### Setting the strain along [1-100] under uniaxial stress for a given density of states near the Fermi level of HfMoPb2S4 (P-6m2)

The density of states near the Fermi level of HfMoPb2S4 (P-6m2) is to be brought to 0.580 states/eV per atom, within 0.005 states/eV per atom, by choice of the strain along [1-100] under uniaxial stress. Runs at several settings are calculated with rev-vdW-DF2 in VASP 6.6.1. Runs may be carried out at 0, +1.5, +3 and +4.5 %, and at no other settings.

The first run is made at 0 %, and 0.491 states/eV per atom is obtained.
Too low a value was returned by the first run, made at an extreme setting. This left settings on a single side, of which +1.5 % was taken next. It gave 0.541 states/eV per atom.
From a straight line through the last two results, the target is expected near +2.7 %. The run is made at +3 % and gives 0.580 states/eV per atom.
With this, the target of 0.580 states/eV per atom is met within the tolerance, and the search is ended.